For TiNi (P2_1/m), the biaxial strain in the (010) plane is adjusted until the mean nearest-neighbour distance comes to 2.423 Å, within 0.006 Å. The mean nearest-neighbour distance is calculated with PBE in the unnamed plane-wave code. Runs are available only at -4.5, -3, -1.5 and 0 %.

The first setting is 0 %. It gives 2.544 Å. The last result was too high. The next setting was chosen on the side indicated by a known effect. That effect is that stretching a crystal usually moves its atoms apart. With -3 %, the value is 2.471 Å.

A straight line through the last two runs reaches the target at about -5.0 %. The nearest available setting is -4.5 %. It gives 2.426 Å. The search finished after three runs. The last result is within the tolerance.